The minimum direct gap of GaInSe2 (C2/m) should reach 1.5 eV, within 0.1 eV. The number of layers needed for this is found from PBE+D3(BJ) calculations in VASP 6.6.1. Calculations are available only at the following settings: 1, 2, 3 and 4 layers.

A first run is made at 3 layers. It gives 1.0 eV.

The result lies below the target, and one run cannot show which way to move. The run at 1 layer gives 1.5 eV. The value falls inside the tolerance around the target, 1.5 eV, and the search ends.